# Search over strain along [001] under uniaxial stress for a chosen volume per atom in Ni3PtSiGe3 (Pm)

Question: at which strain along [001] under uniaxial stress does the volume per atom of Ni3PtSiGe3 (Pm) reach 13.80 Å³, within 0.01 Å³? Answered by calculations with PBEsol in CP2K. Only the following settings are open for runs: -2.4, -1.6, -0.8 and 0 %.

Starting at -0.8 %, the result is 13.84 Å³.

Value too high at this point. Because stretching a crystal usually gives it more volume, the correction points toward -2.4 %. Run at -2.4 %: 13.76 Å³.

A linear estimate gives about -1.60 %. Run at -1.6 %, nearest possible: 13.80 Å³.

The target was 13.80 Å³, and this result is within tolerance. Done.